**Required biaxial strain in the (0001) plane for a target volume per atom in ZrHfCN (R3m)**

For ZrHfCN (R3m), which biaxial strain in the (0001) plane gives a volume per atom of 11.93 Å³ within 0.02 Å³? Calculations with PET-OMAD-S in UPET 0.3.1 answer this. Results can be obtained only for -2.25, -1.5, -0.75 and 0 %.

Start at -1.5 %. Result: 11.80 Å³. Current result: too low. From physics, stretching a crystal usually gives it more volume. So the search moves to -0.75 %. Result: 11.92 Å³. The target was 11.93 Å³. This result is within the tolerance, so the search stops.